Which of 9 crystals of space group Cm has a formation energy of -3.477 eV/atom, within 0.100 eV/atom? Calculations in VASP 6.6.1 with LDA answer this, one candidate after another.

The volume per atom of every candidate is known from earlier calculations. It is shown below.

```
candidate       volume per atom (Å³)
SnGeSiC                       17.775
Mg7Te5SeS                     29.605
Sc4ZrHfSi2O14                 12.616
Al3B3Sb2N4                    13.614
AlIn3P4                       23.533
Cs2Hg2Sb2Se3S3                28.780
Zn5CdTeSe3S2                  22.349
ZrTi2Pb3O9                    12.708
Ge2Sb2Te5                     29.346
```

Among crystals of space group Cm, a larger volume per atom mostly goes with a higher formation energy. Earlier results show this. We use it to choose the next candidate. Al3B3Sb2N4 is the first candidate. It gives a formation energy of -0.484 eV/atom. This result is too high. A crystal with a smaller volume per atom is tried next. That is Sc4ZrHfSi2O14, with a volume per atom of 12.616 Å³. It gives -3.650 eV/atom. Since the result is too low, the next candidate has a larger volume per atom. It is ZrTi2Pb3O9, whose volume per atom is 12.708 Å³. The calculation gives -2.729 eV/atom. The guiding rule and the results so far point to a volume per atom between 12.616 Å³ and 12.708 Å³. Among the untried candidates, none falls in this interval. The search therefore ends here. Of all the results, Sc4ZrHfSi2O14's value of -3.650 eV/atom came closest.